## Target band gap: a search through crystals that contain arsenic

Target: a band gap of 6.14 eV, within 0.20 eV. Candidates: 15 crystals that contain arsenic. Each is calculated in turn with PBE0@PBE in GPAW. Structures were not relaxed in this step. They had been relaxed beforehand with PBE+D3(BJ).

Known mean atomic masses of the candidates:

| candidate | mean atomic mass (u) |
|---|---|
| GaAsP2 (Cm) | 51.65 |
| GaB3AsN3 (Pmm2) | 27.39 |
| As2S3 (Pnma) | 49.20 |
| Al2AsPO8 (P222) | 23.99 |
| Al2BAsN4 (Cm) | 24.47 |
| BiAsTeSe2 (R3m) | 113.89 |
| Sb7AsS12 (Pm) | 65.60 |
| LiAsNF (R3m) | 28.72 |
| AsPF10 (P-1) | 24.66 |
| Sb2AsPO8 (Pm) | 39.78 |
| Ca4AsI5 (I4/mmm) | 86.97 |
| As2Se3 (C2/m) | 77.35 |
| GaBAsN (P-6m2) | 42.37 |
| AlBAsN (P-6m2) | 31.68 |
| TaAsF8 (Cmmm) | 40.79 |

The choice of candidates relies on earlier results for crystals that contain arsenic. There, the band gap mostly falls as the mean atomic mass rises. Those with a higher mean atomic mass mostly have a smaller band gap. The search starts with Ca4AsI5. The calculated band gap is 3.58 eV. Since the value is too low, GaAsP2 follows. Its mean atomic mass of 51.65 u is lower. The calculation gives 1.14 eV. With GaAsP2, the value moved the wrong way. So the mean atomic mass alone does not decide the outcome. Since the value is too low, Al2AsPO8 follows. Its mean atomic mass of 23.99 u is lower. The calculation gives 6.15 eV. The tolerance is met. This crystal is the result of the search.